This section follows a search for the biaxial strain in the (001) plane that gives TaWO4 (Cmmm) a density of 10.27 g/cm³, within 0.02 g/cm³, the density being calculated with PBE in VASP 6.6.1. It should be kept in mind that the available settings are restricted to -1, 0, +1 and +2 %, and no calculation can be performed between or beyond them.

Starting at 0 %, one obtains 10.17 g/cm³.

It is known that stretching a crystal usually lowers its density. With the current value too low, this fixes the side on which the search must continue, and the run with -1 % returned 10.28 g/cm³. With this value inside the tolerance, the search comes to an end.